At what biaxial strain in the plane normal to [111] does the volume per atom of CuI (zinc blende) come to 24.95 Å³, within 0.04 Å³? The runs below, done with LDA in the unnamed code, answer this. Keep in mind that we can run it at -0.83, 0, +0.42, +1.25 and +2.08 %, and at no other setting.

At 0 %, the first calculation gave 25.18 Å³.

Up to now the value is too high. It is known that stretching a crystal usually gives it more volume. Following that, the search moves on to -0.83 %, where the result is 24.94 Å³.

That meets the target within the tolerance, so there was no need to go further. In all, the search used two runs.